This search looks for the strain along [0001] under uniaxial stress at which the mean nearest-neighbour distance of GeSnTeSe (R3m) comes to 2.841 Å, within 0.001 Å, using MACE-MPA-0 in MACE. For this question, the workflow performs runs at 0, +1, +2 and +3 % and at no intermediate setting.

At 0 %, the first calculation yields 2.853 Å.

Because the first run already sits at an extreme setting and its value is too high, the search can only move in one direction. The next run takes +1 % and yields 2.848 Å.

The last two runs, joined by a straight line, point to roughly +2.4 %. At +2 %, the nearest available setting, the result is 2.844 Å.

A linear estimate from the last two runs puts the target near +2.7 %. We run at +3 %, the closest available setting, and obtain 2.841 Å.

That is within the tolerance, which ends the search after four runs.